**Searching crystals of three elements for a chosen transverse speed of sound**

Our task is to find a crystal. It should have a transverse speed of sound of 1.9 km/s, within 0.1 km/s. The candidates are 9 crystals of three elements, and we calculate them one by one with PBEsol in VASP. The next table shows one known value per candidate. It is the mean nearest-neighbour distance, taken from earlier calculations.

```
candidate     structure  mean nearest-neighbour distance (Å)
TaRhRu2          P4/mmm                               2.7143
ScNi2Ge2         I4/mmm                               2.4398
AlB2N3             P3m1                               1.5923
VMoN2              Pmm2                               2.0927
Al4AsN3           P-43m                               2.0108
GdAuSn     half-Heusler                               2.8941
TiTaAl2          P4/mmm                               2.8006
Ga2CdSe4            I-4                               2.4533
Si4Ge3Sn          P-43m                               2.4356
```

Earlier work on crystals of three elements gives us a hint. If the mean nearest-neighbour distance is larger, the transverse speed of sound is mostly lower. We follow this hint when choosing.

First we calculate TiTaAl2. The result is 3.2 km/s.

The result is above what we want. We turn to GdAuSn, which has a larger mean nearest-neighbour distance of 2.8941 Å. Its calculation gives 2.0 km/s.

This crystal fits. The search is over.